Goal for Ce2SiSnO8 (I-4m2): find the biaxial strain in the (110) plane that gives a strain normal to the plane of 2.8 %, to within 0.3 %. Runs are done in SevenNet at the SevenNet-0 level. Calculations are limited to -2, -1, +1 and +2 %.

At +2 % the result is −2.7 %. Current value too low. As a crystal that is stretched in a plane usually gets thinner across it, −1 % is the setting to try now. It gives 1.4 %. Straight-line estimate: −2.0 %. The run at −2 %, nearest to it, yields 2.8 %. That is within the tolerance of the target, so the search stops here.